For CoNiSi2 (Pmc2_1), the biaxial strain in the (001) plane giving a mean nearest-neighbour distance of 2.275 Å within 0.001 Å is located with PET-OMat-S calculations in UPET 0.3.1. Results can be obtained at -1, -0.5, 0, +0.5 and +1 % and at no intermediate or additional settings.

At -0.5 %, a value of 2.277 Å is obtained. It is known that stretching a crystal usually moves its atoms apart. With the current value too high, -1 % was therefore chosen next, and 2.275 Å was obtained. The result at -1 %, 2.275 Å, meets the target of 2.275 Å. Two runs were needed in total.